The task is to find, among 10 crystals that contain magnesium, a crystal whose elastic constant C11 is 260.5 GPa to within 8.0 GPa. Each candidate is calculated in turn with MACE-MPA-0, using MACE 0.3.16. Before starting, we gather the mean nearest-neighbour distance of each candidate from earlier calculations in the following table.

| candidate | structure | mean nearest-neighbour distance (Å) |
|---|---|---|
| MgHgTe2 | P3m1 | 2.8389 |
| Mg4SiGeO8 | P3m1 | 1.8238 |
| MgO | rock salt | 2.1283 |
| Mg2BeSeS2 | P3m1 | 2.3270 |
| Mg3Zn2HgO6 | P3m1 | 2.0161 |
| MgPbSeC | R3m | 2.3622 |
| Mg2Zn2CdO5 | R3m | 2.0113 |
| SrMgCuAs2 | P3m1 | 2.7037 |
| SrMgS2 | P4/mmm | 2.8622 |
| MgAl3GaCuO8 | R3m | 1.9455 |

For crystals that contain magnesium, earlier results suggest that a larger mean nearest-neighbour distance mostly goes with a lower elastic constant C11. This trend helps us decide which candidate to try next.

The first candidate is SrMgS2, and the calculation gives 104.8 GPa. Since we are below the target, the next candidate should have a smaller mean nearest-neighbour distance. We choose MgO, whose mean nearest-neighbour distance is 2.1283 Å, and get 265.5 GPa. That makes this crystal the one sought, and no further candidates need to be checked.